### Screening crystals of four elements for a target mean nearest-neighbour distance

This section follows a search through 11 crystals of four elements for a mean nearest-neighbour distance of 2.4452 Å, with a tolerance of 0.0400 Å, where each candidate was calculated in turn with PBEsol in SIESTA. Each candidate's mean atomic mass, available before the search, appears in the table below.

```
candidate	structure	mean atomic mass (u)
Hg4Te2SeS	Aem2	146
Zr2NiRuSi2	R-3m	66
Ga3InB4O12	R32	28
V2FeCuO7	C2	30
Zn3HgSe2S2	Amm2	77
Mg3HgSe2S2	Amm2	62
RbCd2AsSe	I-4m2	93
LaRu2BiO6	R32	65
Al3Ga2AsP4	Imm2	42
Zn3AlInO6	R3m	39
TaNb2VN4	P-6m2	59
```

Since earlier results for crystals of four elements mostly pair a higher mean atomic mass with a larger mean nearest-neighbour distance, candidates were chosen with this in mind. The first calculation, for TaNb2VN4, gives a mean nearest-neighbour distance of 2.1661 Å. Since the result lies below the target, the next candidate has a higher mean atomic mass. It is RbCd2AsSe, at 93 u, and it gives 2.7263 Å. From a straight line through the last two results, the target should lie at a mean atomic mass of about 76 u. Among the remaining crystals, Zn3HgSe2S2, at 77 u, is closest and gives 2.4038 Å. Taken together, the results so far and the rule guiding the search place the sought crystal at a mean atomic mass between 77 u and 93 u. None of the untried candidates falls in that interval, so the search ends here without a match. The nearest result was that of Zn3HgSe2S2, at 2.4038 Å.